The strain along [010] under uniaxial stress that gives GaInTeSe (Fmmm) a chosen volume per atom

At which strain along [010] under uniaxial stress does the volume per atom of GaInTeSe (Fmmm) reach 26.639 Å³? A deviation of 0.020 Å³ is allowed. The runs use PBEsol in GPAW 26.7.0. The settings at which a calculation may be performed are restricted to -0.75, 0, +0.75 and +1.5 %.

The first run is at +1.5 %. It gives 26.867 Å³.

So far the result was too high. It is known that stretching a crystal usually gives it more volume. That pointed to +0.75 % as the next setting. The run gave 26.750 Å³.

A linear estimate puts the target near +0.04 %. The nearest setting available is 0 %. There the result is 26.638 Å³.

This is within the tolerance. The search ends here.